# Finding the biaxial strain in its plane at which NbSe2 (single layer) reaches a target mean nearest-neighbour distance

At which biaxial strain in its plane the mean nearest-neighbour distance of NbSe2 (single layer) comes to 2.6130 Å, within 0.0010 Å, is settled here by calculations with PBE in GPAW. Only the settings -1.5, -0.75, 0, +0.75 and +1.5 % were available for the runs.

A first run is made at -0.75 % and gives 2.6065 Å. It is known that stretching a crystal usually moves its atoms apart. With the present value too low, the next run therefore uses 0 %, which yields 2.6124 Å. This is within the tolerance, so the search ends here.